Candidates are calculated one after another until one has a density of 9.24 g/cm³, within 0.20 g/cm³. The pool holds 12 crystals that contain ruthenium. The method is PBE in GPAW. Already known for all candidates is the mean atomic mass. It appears in the table.

| candidate | structure | mean atomic mass (u) |
|---|---|---|
| FeRu | R-3m | 78 |
| ZrRu3Si2Ge2 | Pm | 74 |
| BaSrTiRuO6 | P4mm | 47 |
| Hf2TiRuN4 | Pmmm | 70 |
| LaYRu4Sb4 | C2/m | 112 |
| RuSnPb2O6 | I4/m | 73 |
| TiRuO4 | Cmmm | 35 |
| LiRu6P4 | P-6m2 | 67 |
| ZrRu3 | Cu3Au type | 99 |
| NiRuGe2 | Pmn2_1 | 76 |
| ZrRu2N3 | P-3m1 | 56 |
| Ni2Ru2SiGe | P-6m2 | 70 |

This search draws on earlier results for crystals that contain ruthenium. In those, the density was mostly higher when the mean atomic mass was higher. The next candidate is chosen accordingly.

First, FeRu is calculated. It gives 10.20 g/cm³. The value is too high. The search moves to a lower mean atomic mass. For LiRu6P4, with 67 u, the result is 8.13 g/cm³. If the last two results are joined by a straight line, the target corresponds to a mean atomic mass of roughly 73 u. Among those not yet calculated, RuSnPb2O6 (73 u) is nearest, and the result is 9.11 g/cm³. With this result the search is complete after three runs. This crystal is the answer.